# Selection of a crystal of prescribed minimum direct gap from films with (100) faces

Objective: one of 12 films with (100) faces with a minimum direct gap of 3.003 eV, to within 0.100 eV. Method: r2SCAN+rVV10 in the unnamed plane-wave code, one candidate per run. Earlier calculations give the mean nearest-neighbour distance of each candidate:

| candidate | crystal structure | film | mean nearest-neighbour distance (Å) |
|---|---|---|---|
| BeO(100) | P4_2/mnm | 11.5 Å | 1.58 |
| Sr2Ca2BiSbO(100) | I4mm | 4.8 Å | 2.70 |
| Ca4As2O(100) | I4/mmm | 9.0 Å | 2.56 |
| BiVO4(100) | P4/nbm | 8.4 Å | 1.83 |
| TiGeO4(100) | Cmmm | 6.4 Å | 1.82 |
| GaAg2BS4(100) | I-4 | 13.7 Å | 2.12 |
| CuSbS2(100) | Pnma | 15.0 Å | 2.33 |
| Cu2GeTeS2(100) | Imm2 | 7.8 Å | 2.28 |
| Ca4P2O(100) | I4/mmm | 9.0 Å | 2.52 |
| ZrTi3O8(100) | Cmmm | 9.9 Å | 1.89 |
| LaZnPO(100) | P4/nmm | 6.0 Å | 2.32 |
| Ga3As2P(100) | I-4m2 | 10.0 Å | 2.39 |

Among films with (100) faces, previous calculations indicate that those with a larger mean nearest-neighbour distance mostly have a smaller minimum direct gap, which is used to select the next candidate.

1. Starting with CuSbS2(100), the minimum direct gap is 0.701 eV.
2. The result is too low. Next is a crystal with a smaller mean nearest-neighbour distance: BiVO4(100), with 1.83 Å. It gives 1.768 eV.
3. The last value lies below the target. Moving to a smaller mean nearest-neighbour distance, BeO(100) (1.58 Å) is calculated, and 6.434 eV is obtained.
4. From a linear fit to the last two results, the target corresponds to a mean nearest-neighbour distance near 1.76 Å. TiGeO4(100), at 1.82 Å, is calculated next: 3.249 eV.

The search ends without a match. Based on the results so far and the rule guiding the search, the sought crystal should have a mean nearest-neighbour distance between 1.82 Å and 1.83 Å, but none of the untried candidates falls in this range. The closest result is that of TiGeO4(100), with 3.249 eV.